**In search of the right biaxial strain in the (0001) plane: the strain normal to the plane of TiWSiC (R3m)**

Using r2SCAN in VASP 6.6.1, I looked for the biaxial strain in the (0001) plane at which the strain normal to the plane of TiWSiC (R3m) equals −1.3 % to within 0.3 %. The settings available to me were limited to -2.4, -1.2, +1.2 and +2.4 %.

My first run, at +2.4 %, gives −2.7 %.
So far the value was too low. It is well established that a crystal that is stretched in a plane usually gets thinner across it, so the next setting to try was +1.2 %, and it gave −1.3 %.
That is close enough to the target of −1.3 %, so the search ends after two runs.